**Screening crystals of space group Amm2 for a target longitudinal speed of sound**

To find which of 14 crystals of space group Amm2 has a longitudinal speed of sound of 4.308 km/s within 0.100 km/s, I calculated the longitudinal speed of sound for one candidate at a time with PBEsol in the unnamed code. Earlier calculations give the following mean nearest-neighbour distances for the candidates:

```
candidate,mean nearest-neighbour distance (Å)
Ba2Na3SrP3,3.04
WMoSiGe3,2.64
GaIn3As2P2,2.49
Th2Al5Pt,2.78
TaNbVN3,2.14
Ta2WN3,2.20
Al2In2BiAs3,2.56
MgZnCd2Te4,2.71
Al3NiCuRh,2.45
Ta2WMoC4,2.19
Ba2ZrGeO6,2.09
Al2In2BiP3,2.47
AlIn3BiAs3,2.62
Sr2HfTiO6,2.06
```

A rule of thumb from earlier work on crystals of space group Amm2: where the mean nearest-neighbour distance is larger, the longitudinal speed of sound is mostly lower. This guides the choice here.

First up is Al3NiCuRh, with a longitudinal speed of sound of 5.913 km/s. That is too high, so the next candidate should have a larger mean nearest-neighbour distance: Th2Al5Pt, with 2.78 Å. It gives 4.258 km/s. So this crystal is the one, found after two runs.